Here we search for the strain along [0001] under uniaxial stress that gives TaGe2 (P6_222) a volume per atom of 16.379 Å³, with a tolerance of 0.010 Å³, by running PET-OMat-S calculations in UPET. Runs are available at -1.5, 0, +1.5 and +3 % and at no other settings.

To begin, we try +3 %. The result is 16.634 Å³. It helps to recall that stretching a crystal usually gives it more volume. With the value too high, this points us toward +1.5 %, which gives 16.543 Å³. The straight line through our last two points crosses the target near -1.2 %. Running at -1.5 %, the closest setting, gives 16.378 Å³. We are now close enough to the target of 16.379 Å³, and the search is complete after three runs.